Adjusting biaxial strain in the (0001) plane to bring Y (hcp) to a target Fermi velocity

Aim of these runs: find the biaxial strain in the (0001) plane at which the Fermi velocity of Y (hcp) comes to 2.738 ×10⁵ m/s within 0.007 ×10⁵ m/s. Method: AM05, program: VASP 6.6.1. I can only run the calculations at 0, +0.5, +1 and +1.5 %.

First run at +0.5 %: 2.652 ×10⁵ m/s. This falls short of the target. I do not yet know the direction, so the second run is at +1 %. Result: 2.696 ×10⁵ m/s.

The linear estimate from the last two runs is about +1.48 %. Nearest setting available: +1.5 %. Result: 2.739 ×10⁵ m/s. Close enough to 2.738 ×10⁵ m/s. I stop the search after three runs.

I list the runs above again in the table, in the order in which they were made.

| strain (%) | mean Fermi velocity (×10⁵ m/s) |
|---|---|
| 0.5 | 2.652 |
| 1 | 2.696 |
| 1.5 | 2.739 |